### Searching crystals of space group Cm for a target volume per atom

Calculations with GFN1-xTB in tblite 0.8.0, performed for one candidate at a time, were used to find which of 14 crystals of space group Cm has a volume per atom of 12.28 Å³, within 0.60 Å³.

The table below lists the known mean atomic mass of each candidate.

\begin{tabular}{lr}
\hline
candidate & mean atomic mass (u) \\
\hline
Ga5InP6 & 54.1 \\
Al2Ga2InP5 & 46.3 \\
Ga3InP4 & 56.0 \\
AlGa7As6P2 & 64.2 \\
In4SbAs2P & 95.2 \\
Al2In2AsP3 & 56.4 \\
Al5GaAs3P3 & 43.5 \\
B4As3P & 37.4 \\
AlGa4InAs2P4 & 57.9 \\
W2MoS6 & 72.9 \\
AlGa2In2As4P & 72.7 \\
Si3GeSn2 & 65.7 \\
ScGa5N6 & 39.8 \\
In6SbAsP4 & 84.1 \\
\hline
\end{tabular}

For crystals of space group Cm, earlier results indicate that the volume per atom is mostly larger where the mean atomic mass is higher. This served as a guide in the search. We began with In4SbAs2P, whose volume per atom comes out as 28.40 Å³. Being too high, the value calls for a lower mean atomic mass. For ScGa5N6, with 39.8 u, the result is 12.34 Å³. Accordingly, this is the crystal being sought, found after two runs.